Among 9 crystals of space group C222 that contain oxygen, we look for one with a maximum zone-centre phonon frequency without LO shift of 1063.7 cm⁻¹, within 2.0 cm⁻¹, calculating the maximum zone-centre phonon frequency without LO shift with rigid-ion Morse in LAMMPS 22 Jul 2025 for one candidate at a time. The volume per atom of each candidate is known from earlier calculations and is listed below.

```
candidate  volume per atom (Å³)
Si2SnO6                    16.8
Ge2SnO6                    19.2
ZrGe2O6                    20.2
Si2GeO6                    14.9
TiGe2O6                    17.8
Ti2GeO6                    18.5
Ti2SnO6                    20.7
TiSi2O6                    15.5
Zr2GeO6                    23.8
```

In earlier results for crystals of space group C222 that contain oxygen, candidates with a larger volume per atom mostly had a lower maximum zone-centre phonon frequency without LO shift, so we let the volume per atom steer the search.

1. The first candidate is Si2GeO6, with a maximum zone-centre phonon frequency without LO shift of 1077.6 cm⁻¹.
2. Since the value is too high, the next candidate should have a larger volume per atom. We chose TiSi2O6, with 15.5 Å³, and found 1065.3 cm⁻¹.

The result falls within the tolerance, so this is the crystal the search was after.